Finding the biaxial strain in the (001) plane that gives ZrNbCN (P4/mmm) a set Fermi velocity

The task: find the biaxial strain in the (001) plane that gives ZrNbCN (P4/mmm) a Fermi velocity of 7.84 ×10⁵ m/s, within 0.01 ×10⁵ m/s. We calculate with PBEsol in SIESTA. Our data set gives results at -0.5, 0, +0.5 and +1 % only.

The search starts at 0 %, with a result of 7.92 ×10⁵ m/s. This is above the target. We do not yet know the direction, so a second run at -0.5 % follows. It yields 8.00 ×10⁵ m/s. Fit a straight line to the last two points. It predicts the target at about +0.50 %. At +0.5 %, the nearest setting, we obtain 7.83 ×10⁵ m/s. That is close enough to 7.84 ×10⁵ m/s, and we stop here after three runs.